### Screening crystals of space group P-6m2 that contain zinc by bulk modulus

We screen 11 crystals of space group P-6m2 that contain zinc for a bulk modulus of 41 GPa, with a tolerance of 6 GPa. Each calculation uses PET-OMAD-S in UPET 0.3.1 and treats a single candidate. For each candidate, the formation energy is known from previous calculations. These values are shown below.

```
candidate,formation energy (eV/atom)
La2ZnPtGe2,-0.9353
Ti6ZnSn,-0.2148
Zn7Ag,-0.0471
ZnHgPd6,-0.2233
Li6ZnCu,-0.0102
Sc2Zn2P2C,-0.5340
Ti4ZnSnN2,-1.2087
Li7Zn,-0.0319
Mg7Zn,0.0023
ZnCu6Ge,-0.0655
ZnSiN2,-0.1575
```

Earlier results for crystals of space group P-6m2 that contain zinc show that a higher formation energy mostly goes with a lower bulk modulus. This trend guides the choice of candidates.

1. Zn7Ag is calculated first. The result is 103 GPa.
2. The result is too high. We therefore pick a crystal with a higher formation energy: Mg7Zn, at 0.0023 eV/atom. It gives 39 GPa.

This lies within the tolerance, so this crystal is the one looked for.